Tuning the density of BaTiO3 (R3m) by biaxial strain in the (0001) plane

Which biaxial strain in the (0001) plane gives BaTiO3 (R3m) a density of 6.003 g/cm³, within 0.008 g/cm³? Runs with PBEsol in Quantum ESPRESSO are used to find it. Runs are available only at 0, +0.5, +1 and +1.5 %.

The first run, at 0 %, gives 6.052 g/cm³. The last result was too high. The next setting was chosen on the side indicated by a known effect. That effect is that stretching a crystal usually lowers its density. With +1 %, the value is 5.951 g/cm³. A linear estimate from the last two runs puts the target near +0.49 %. The closest setting is +0.5 %, which gives 6.002 g/cm³. The target of 6.003 g/cm³ is reached within the tolerance. The search ends here after three runs.

The following table gives every run from the text above. The rows follow the order of the runs.

```
strain (%)  density (g/cm³)
0                     6.052
1                     5.951
0.5                   6.002
```